Finding the biaxial strain in the (001) plane at which Ba10Al10InBi (Pmm2) reached a chosen volume per atom

The aim of this part was to find the biaxial strain in the (001) plane at which the volume per atom of Ba10Al10InBi (Pmm2) reached 33.621 Å³, within 0.040 Å³. To answer this, calculations were run with SevenNet-l3i5 in SevenNet. We were able to run the calculations at 0, +0.8, +1.6 and +2.4 % and at no other settings.

I started at 0 %, which gave 33.084 Å³.

At this point the value was too low. From physics, stretching a crystal usually gives it more volume. Following this, +0.8 % was run next and gave 33.331 Å³.

A linear estimate based on the last two runs gave about +1.74 %. The run at the nearest available setting, +1.6 %, gave 33.604 Å³.

The result was within the tolerance, and the search ended here after three runs.